# Locating a required maximum gap near the Fermi level among iridium-doped crystals that contain oxygen

With HSE06 in the unnamed plane-wave code, 9 iridium-doped crystals that contain oxygen are calculated one at a time until a maximum gap near the Fermi level within 0.030 eV of 1.653 eV is found.

The change in volume per atom of each candidate is known from earlier calculations and is listed below.

| candidate | crystal structure | defect | change in volume (%) |
|---|---|---|---|
| TaNO | C2/m | Ir-doped, cell of 36 atoms | -0.47 |
| Si2N2O | Cmc2_1 | Ir-doped, cell of 60 atoms | 1.15 |
| HfO2 | P4_2/nmc | Ir-doped, cell of 24 atoms | 1.49 |
| Al2O3 | R-3c | Ir-doped, cell of 40 atoms | 1.98 |
| SiO2 | P3_221 | Ir-doped, cell of 27 atoms | 2.58 |
| ZrO2 | P4_2/nmc | Ir-doped, cell of 48 atoms | 0.70 |
| SnO2 | P4_2/mnm | Ir-doped, cell of 24 atoms | -1.43 |
| BaNi2As2O8 | R-3 | Ir-doped, cell of 52 atoms | 0.75 |
| Ta2O5 | C2/c | Ir-doped, cell of 28 atoms | -0.79 |

The choice is guided by earlier results for iridium-doped crystals that contain oxygen: in most of them, a larger change in volume per atom is accompanied by a larger maximum gap near the Fermi level. Ir-doped HfO2 is calculated first, giving a maximum gap near the Fermi level of 2.312 eV. This is too high, so a crystal with a smaller change in volume per atom is taken next: Ir-doped ZrO2, with 0.70 %. It gives 2.258 eV. Above target. Next: Ir-doped TaNO, smaller change in volume per atom (-0.47 %). Result: 1.674 eV. This crystal is therefore the one sought, and no further candidates are examined.